Shear strain between [001] and [110] as a means to set the Fermi velocity of VMn (CsCl type)

The aim here is to find the shear strain between [001] and [110] that gives VMn (CsCl type) a Fermi velocity of 5.061 ×10⁵ m/s, within 0.007 ×10⁵ m/s. All runs use PBEsol, in VASP. The calculations cover only the settings 0, +1.8, +3.6 and +5.4 %.

The search starts at 0 %. This gives 5.128 ×10⁵ m/s. Too high a result at the end of the range leaves only one direction open. The first run gave such a result. The next run therefore uses +3.6 %. It yields 5.076 ×10⁵ m/s.

A linear estimate from the last two runs puts the target near +4.6 %. The closest available setting is +5.4 %, which gives 5.039 ×10⁵ m/s. Neither +3.6 % nor +5.4 % reaches 5.061 ×10⁵ m/s within the tolerance, though the target lies between their results. These two settings are neighbours, so no setting fits. Of the two, +3.6 % is closer, with 5.076 ×10⁵ m/s. A straight line through both results meets the target near +4.3 %.